For HfSiO4 (R-3m), we vary the biaxial strain in the (0001) plane until the volume per atom matches 23.64 Å³ to within 0.03 Å³, calculated with PBE in SIESTA. The accessible settings are restricted to -1.5, -0.75, 0, +0.75 and +1.5 %.

At 0 %, the initial calculation yields 23.52 Å³. +1.5 % is chosen next because the value is too low and stretching a crystal usually gives it more volume. This run gives 23.80 Å³. A straight line through the last two runs reaches the target at about +0.64 %. The nearest available setting, +0.75 %, gives 23.66 Å³. The result is close enough to the target of 23.64 Å³, so no further runs are needed.